### Reaching a set mean nearest-neighbour distance in ScTa2AlO8 (P2) by adjusting the pressure

At which pressure does the mean nearest-neighbour distance of ScTa2AlO8 (P2) come to 1.9363 Å, within 0.0020 Å? Calculations with PET-OMat-S in UPET answer this. The data set covers 0, 4, 8 and 12 GPa and no intermediate settings.

Starting at 0 GPa gives a value of 1.9427 Å.

It is known that pressure usually brings the atoms closer together. With the current value too high, the next setting is 4 GPa, and it gives 1.9325 Å.

Neither 0 GPa nor 4 GPa gives a result within the tolerance, even though these neighbouring settings enclose the target of 1.9363 Å. The better of the two is 4 GPa, at 1.9325 Å. A linear estimate between them puts the target at about 2.5 GPa.